Selecting from crystals of space group P4/mmm by maximum zone-centre phonon frequency without LO shift

Calculations with MACE-MPA-0 in MACE were made, one candidate at a time, to find which of 10 crystals of space group P4/mmm reached a maximum zone-centre phonon frequency without LO shift of 237.1 cm⁻¹, within 20.0 cm⁻¹.

The table below lists the mean nearest-neighbour distance of the candidates, as obtained in earlier calculations.

| candidate | mean nearest-neighbour distance (Å) |
|---|---|
| La2Ti2TeO5 | 2.24 |
| Sr2TaBiO6 | 2.24 |
| Ru2Si5 | 2.35 |
| Fe9Pd2Pt | 2.64 |
| Al2Pt9Ge | 2.76 |
| TaIr2Mo | 2.76 |
| VAlCo2 | 2.49 |
| InSb2BrO4 | 2.34 |
| Nb3SnPb2O9 | 2.21 |
| Fe9CoPd2 | 2.52 |

Among crystals of space group P4/mmm, earlier results had shown that a larger mean nearest-neighbour distance was mostly accompanied by a lower maximum zone-centre phonon frequency without LO shift. I used this to choose the next candidate.

The search began with La2Ti2TeO5, which gave 627.7 cm⁻¹. This was too high, so a crystal with a larger mean nearest-neighbour distance was tried next: Al2Pt9Ge, with a mean nearest-neighbour distance of 2.76 Å. It gave 242.2 cm⁻¹. This crystal therefore matched the target of 237.1 cm⁻¹, and the search was complete after two runs.